We want to find the biaxial strain in the plane normal to [001] that brings the volume per atom of InPd (CsCl type) to 17.97 Å³, with a tolerance of 0.01 Å³, using PBE calculations in the unnamed plane-wave code. Only the settings -3, -2.5, -1.5, -1, -0.5, 0, +0.5, +1, +2 and +3 % are open to calculation, so the search proceeds over this list alone.

Our first run is made at +0.5 %, and it gives 18.11 Å³.

So far the value is too high. Since stretching a crystal usually gives it more volume, the next setting should lie on the side that corrects this, and we therefore try -0.5 %, which gives 18.04 Å³.

The straight line through the two latest runs meets the target at about -1.50 %. Taking the nearest available setting, -1.5 %, we find 17.97 Å³.

The result lies within the tolerance, and the search for 17.97 Å³ is complete after three runs.